I now ask what pressure brings the volume per atom of Pb3SeO6 (Cmcm) to 17.9 Å³, allowing a tolerance of 0.1 Å³. To find out, I carried out a series of r2SCAN+rVV10 calculations in the unnamed code. Calculations are available only at the following settings: 0, 1.5, 3 and 6 GPa.

The run at 0 GPa, with which I began, gives 18.7 Å³.
The search has so far produced a value that is too high. As pressure lowers the volume per atom, the setting to try next is 3 GPa. Its result is 17.3 Å³.
From the last two runs, a linear estimate puts the target at roughly 1.7 GPa. At 1.5 GPa, the nearest available setting, the result is 17.9 Å³.
With this result inside the tolerance, no further runs are needed. The search took three runs.